## Among films that contain ruthenium: a crystal with a target density of states near the Fermi level

Here, 10 films that contain ruthenium are candidates. One of them should have a density of states near the Fermi level of 0.704 states/eV per atom, within 0.030 states/eV per atom. The candidates are calculated one by one with PBEsol, using CP2K.

Earlier calculations give the following values of mean nearest-neighbour distance for the candidates.

| candidate | crystal structure | film | mean nearest-neighbour distance (Å) |
|---|---|---|---|
| Rh2Ru3(111) | – | 11 Å, Rh at the surface | 2.65 |
| RuO2(100) | rutile | 6.7 Å | 1.92 |
| Co2Ir7Ru5Si14(110) | – | 15 Å, Co at the surface | 2.45 |
| Ru2SiGe(100) | Pmn2_1 | 8.9 Å | 2.41 |
| RuB2(100) | Pmmn | 7.1 Å | 1.89 |
| VRuO4(010) | Cmmm | 9.9 Å | 1.87 |
| RhRu(0001) | – | 9 Å, Rh at the surface | 2.61 |
| TaAlRu2(110) | P4/mmm | 6.5 Å | 2.59 |
| PdRu(0001) | – | 9 Å, Pd at the surface | 2.63 |
| TiNbRu2(110) | Heusler | 4.4 Å | 2.54 |

Earlier results are available for films that contain ruthenium. They show that those with a larger mean nearest-neighbour distance mostly have a higher density of states near the Fermi level, and the candidates are chosen accordingly. For Rh2Ru3(111), taken first, a density of states near the Fermi level of 1.301 states/eV per atom is found. The result is too high. A smaller mean nearest-neighbour distance is therefore sought. RuO2(100) is chosen (1.92 Å), and it gives 0.697 states/eV per atom. The target of 0.704 states/eV per atom is met by this crystal. The search stops here.